# Adjusting the biaxial strain in the (0001) plane to obtain a given volume per atom in AlGa3O6 (R3)

At which biaxial strain in the (0001) plane does the volume per atom of AlGa3O6 (R3) come to 10.184 Å³, within 0.020 Å³? I answered this with calculations using GFN1-xTB in tblite 0.8.0. Only -1, 0, +1 and +2 % can be used as settings.

The first run, at +1 %, gives 10.463 Å³.

The value so far is too high. Since stretching a crystal usually gives it more volume, I moved to −1 %, which gave 10.198 Å³. This run, at −1 % with 10.198 Å³, satisfies the target, and I stopped the search after two runs.